### As4P3I3 (single layer): minimum direct gap as a function of biaxial strain in its plane

This entry seeks the biaxial strain in its plane at which As4P3I3 (single layer) has a minimum direct gap of 0.528 eV. A deviation of 0.010 eV is accepted. The runs use HSE06@PBE in GPAW. These calculations start from structures relaxed with PBE. Only the settings 0, +1, +2 and +4 % are available for runs.

At +2 % the result is 0.505 eV. The target is higher. With one run only, the way to go is unclear. The next run is at +4 %. It gives 0.414 eV. The last change made matters worse. The setting +1 % lies on the other side. It yields 0.566 eV. No available setting meets the target of 0.528 eV. The two neighbouring settings +1 % and +2 % bracket it. Both results fall outside the tolerance. The nearest is +2 %, which gives 0.505 eV. Linear interpolation puts the target near +1.6 %.

Every run is listed in the table that follows. The rows keep the order in which the runs were made.

```
strain (%)  minimum direct gap (eV)
2                             0.505
4                             0.414
1                             0.566
```